### Search over biaxial strain in the (0001) plane for a wanted density of Sb2TeSe2 (R-3m)

The biaxial strain in the (0001) plane at which the density of Sb2TeSe2 (R-3m) reaches 6.44 g/cm³, within 0.01 g/cm³, was determined by calculations with LDA in GPAW 26.7.0. Calculations are restricted to the settings 0, +1, +2 and +3 %, and no others can be run.

First, a run at 0 % was made, giving 6.54 g/cm³. It is known that stretching a crystal usually lowers its density. With the current value too high, the search was therefore moved to +1 %, where 6.49 g/cm³ was found.

The last two runs, joined by a straight line, reach the target at about +2.0 %. The run at +2 %, the nearest available setting, gave 6.43 g/cm³. The target of 6.44 g/cm³ is met within the tolerance, so no further runs were needed.